Locating the biaxial strain in the (10-10) plane at which Ti (P6/mmm) attains a given maximum zone-centre phonon frequency without LO shift

The aim of this series is to determine at which biaxial strain in the (10-10) plane the maximum zone-centre phonon frequency without LO shift of Ti (P6/mmm) reaches 209.6 cm⁻¹, within 0.7 cm⁻¹. Calculations with PBE in the unnamed plane-wave code are used to answer this. The available settings are limited to 0, +1, +2 and +3 %, and calculations at intermediate values are not possible.

The initial run was made at 0 % and produced 218.1 cm⁻¹. The first run used the setting at one end of the range, and its value came out too high. That leaves only the settings on one side, so +2 % is tried next. It gives 209.4 cm⁻¹. The tolerance is met, and the search is accordingly closed. An interpolation between the runs indicates that a value of exactly 209.6 cm⁻¹ corresponds to roughly +1.95 %.